This section follows a search through 8 crystals that contain aluminium for a minimum direct gap of 2.8 eV, with a tolerance of 0.1 eV, where each candidate was calculated in turn with r2SCAN in VASP.

Known from earlier work, the volume per atom of each candidate appears in the table below.

```
candidate   structure  volume per atom (Å³)
AlB2N3           Imm2                  7.26
Al3BiSbAs        P3m1                 28.02
AlIn2Sb2As         Pm                 30.88
Sc2AlN3        I4/mmm                 10.55
Al7Sb2As5         R3m                 24.69
La2Al3BiO9      P-3m1                 10.76
AlGaS3             Cc                 21.87
Al2GaAs2P        P3m1                 22.00
```

Since earlier results for crystals that contain aluminium mostly pair a larger volume per atom with a smaller minimum direct gap, candidates were chosen with this in mind.

Starting with Al7Sb2As5, the calculation yields 1.1 eV.

The value is too low, which points to a crystal with a smaller volume per atom, and La2Al3BiO9, whose volume per atom is 10.76 Å³, yields 3.5 eV.

The value is too high, which points to a crystal with a larger volume per atom, and AlGaS3, whose volume per atom is 21.87 Å³, yields 2.8 eV.

The value is close enough to 2.8 eV to identify this crystal as the one sought, after three runs.